This workflow searches 8 crystals that contain cadmium for a band gap of 0.612 eV, accepting results within 0.040 eV. Each candidate is calculated in turn with PBEsol in GPAW 26.7.0.

The candidates and their formation energy, as found in earlier calculations, are as follows.

```
candidate   structure  formation energy (eV/atom)
CdPbO2         P2_1/m                     −0.9372
CdCu2SiSe4      I-42m                     −0.3634
Cd2AgBiO4      Pmc2_1                     −0.7728
BaCdSn2          Amm2                     −0.2885
CdSe         wurtzite                     −0.5645
Cd3BiP           Cmme                      0.1407
SrCd2Sb2        P-3m1                     −0.5019
ZnCd2Sn3O6         Cm                     −1.2656
```

The choice of candidate is guided by earlier results for crystals that contain cadmium: in these, the formation energy and band gap mostly move in opposite directions, so a higher formation energy points to a smaller band gap. For the first candidate, CdCu2SiSe4, the result is 0.335 eV. Too low. The next choice is CdSe, whose formation energy of −0.5645 eV/atom is lower, and it yields 0.541 eV. The result lies below the target. We therefore move to a lower formation energy and try Cd2AgBiO4 (−0.7728 eV/atom), which gives 0.603 eV. The value is close enough to 0.612 eV, so this is the crystal required.